**Biaxial strain in the (0001) plane required for a target density in AlGaSbAs (P3m1)**

At which biaxial strain in the (0001) plane does AlGaSbAs (P3m1) have a density of 4.71 g/cm³, within 0.01 g/cm³? This is determined with rSCAN calculations in GPAW. Only the following settings are available for runs: -1.5, -1, -0.5 and 0 %.

The first run, at 0 %, gives 4.67 g/cm³.

The current value is too low, and stretching a crystal usually lowers its density. The search therefore moves to -1 %. The result there is 4.75 g/cm³.

From a straight line through the last two points, the target lies near -0.50 %. At -0.5 %, the nearest setting, the result is 4.71 g/cm³.

The result lies within the tolerance, and no further runs are needed.